The volume per atom of Co (fcc) is to be brought to 10.29 Å³, within 0.02 Å³, by choice of the biaxial strain in the (001) plane. Runs at several settings are calculated with PBEsol in VASP 6.6.1. Runs may be carried out at -2.4, -1.2, 0, +1.2 and +2.4 %, and at no other settings.

At 0 %, a value of 10.40 Å³ is found in the first run. Because stretching a crystal usually gives it more volume, a value that is too high indicates on which side the next setting should lie. The setting -1.2 % was taken and yielded 10.30 Å³. The target of 10.29 Å³ is reached within the tolerance. No further settings were tried.